At which pressure does the minimum direct gap of AlGa3P4 (R3m) come to 1.88 eV, within 0.01 eV? The question is addressed by calculations with PBE, carried out in VASP. Because the runs were restricted to 0, 1.5, 3, 4.5 and 6 GPa, intermediate settings are not considered here.

The search begins at 0 GPa, where the result is 1.67 eV.

Because the opening run at the extreme end of the range already produced a value below the target, the search could move in one direction only. At 1.5 GPa the result was 1.73 eV.

Further along in the same direction, at 3 GPa, the calculation gives 1.78 eV, as the previous step was too short.

The last two runs, joined by a straight line, point to roughly 6.0 GPa. Since 6 GPa is the nearest setting available, it is calculated next and gives 1.88 eV.

In total four runs were needed, as this result falls within the tolerance.